At what pressure does the mean nearest-neighbour distance of TaC (P3m1) reach 2.0556 Å, to within 0.0010 Å? In this example we answer that question with PBEsol calculations in the unnamed plane-wave code. Only the following settings are available for the runs: 0, 2, 4, 6 and 8 GPa.

At 0 GPa, the first run comes out at 2.0668 Å.

With the value currently too high, we can use the fact that pressure usually brings the atoms closer together. This points us to 4 GPa, which gives 2.0555 Å.

The result is close enough to the target value of 2.0556 Å, so no further runs are needed.

If we interpolate between runs, the value would be exactly 2.0556 Å at roughly 3.96 GPa.